Goal: a change in volume per atom of -2.249 %, within 0.200 %. Candidates: 14 point defects in crystals that contain arsenic. Method: PBE in GPAW 26.7.0, one candidate per run. Earlier calculations give the distance to the site's neighbours of each candidate:

| candidate | crystal structure | defect | mean distance to neighbours (Å) |
|---|---|---|---|
| Al2GaAs3 | P3m1 | Si-doped, cell of 48 atoms | 2.44 |
| AlGa3InAs5 | R3m | Cd-doped, cell of 30 atoms | 2.62 |
| Li2Mg3As2S | P4/mmm | Sb-doped, cell of 32 atoms | 2.91 |
| GaAs | wurtzite | Si-doped, cell of 36 atoms | 2.43 |
| GaInSbAs | P3m1 | Se-doped, cell of 36 atoms | 2.71 |
| Nb4AsP3 | C2 | 12.5% Hf | 2.62 |
| AlGa4As5 | R3m | Zn-doped, cell of 30 atoms | 2.47 |
| GaIn2As3 | I-4m2 | 10% Sn | 2.68 |
| B2AsN | P-4m2 | 25% S | 1.97 |
| Ga3In3SbAs5 | Cm | Si-doped, cell of 36 atoms | 2.50 |
| CsY2AsC | P4mm | 25% Ca, +1% biaxial strain in the (001) plane | 2.58 |
| GaIn5As6 | Pm | Zn-doped, cell of 24 atoms | 2.50 |
| CaGa2As2 | R-3m | Ge-doped, cell of 35 atoms | 2.58 |
| Al2In3As3P2 | R3m | Pb-doped, cell of 30 atoms | 2.73 |

Earlier results for point defects in crystals that contain arsenic show that a larger distance to the site's neighbours mostly goes with a larger change in volume per atom. This guides the choice.

1. For Zn-doped AlGa4As5, the first candidate, the change in volume per atom is -0.271 %.
2. Too high. We move to a smaller distance to the site's neighbours and pick B2AsN with 25% S, whose distance to the site's neighbours is 1.97 Å. This gives -2.324 %.

This is the crystal we wanted. It took two runs.